# Screening crystals that contain tellurium by minimum direct gap

Our aim is a crystal with a minimum direct gap of 1.380 eV, within 0.050 eV, among 14 crystals that contain tellurium. We calculate candidates one after the other with mBJ in VASP. We relax the crystal structures with PBE before these calculations.

Below, we list the mean atomic mass of each candidate, available before the search.

| candidate | mean atomic mass (u) |
|---|---|
| Zn2TeSe (R3m) | 84 |
| ZnHgTeSe (P3m1) | 118 |
| Mg2TeS (P-4m2) | 52 |
| In2TeS (Ima2) | 97 |
| PbTe (rock salt) | 167 |
| Zn2Pb2TeSe3 (Fmm2) | 114 |
| ZnCdHgTe3 (P3m1) | 127 |
| ZnCd2Te3 (Cm) | 112 |
| MgCd3Te4 (P3m1) | 109 |
| CuAg2TeS3I (Cm) | 79 |
| Zn2Cd2TeSe3 (Fmm2) | 90 |
| NaBiTeSe (R3m) | 110 |
| HgZnTe2 (P3m1) | 130 |
| Al2Au2TeSe3 (C2) | 102 |

The choice follows a trend from earlier results for crystals that contain tellurium: where the mean atomic mass is higher, the minimum direct gap is mostly smaller.

For NaBiTeSe, the first candidate, we get 1.905 eV. The result is too high, so we move to a crystal with a higher mean atomic mass: ZnCdHgTe3, with 127 u. It gives 0.885 eV. A linear estimate from the last two results suggests a mean atomic mass of roughly 119 u. The closest remaining candidate is ZnHgTeSe, with 118 u, whose calculation yielded 0.662 eV. For ZnHgTeSe, the value moves the wrong way despite its mean atomic mass. So mean atomic mass is not the only factor, and the search continues. To bring the value up, we take ZnCd2Te3, a crystal with a lower mean atomic mass of 112 u. The result is 1.718 eV. We are above the target and move to a higher mean atomic mass: Zn2Pb2TeSe3, at 114 u, yields 1.394 eV. This crystal is the one the search looks for, so it ends here.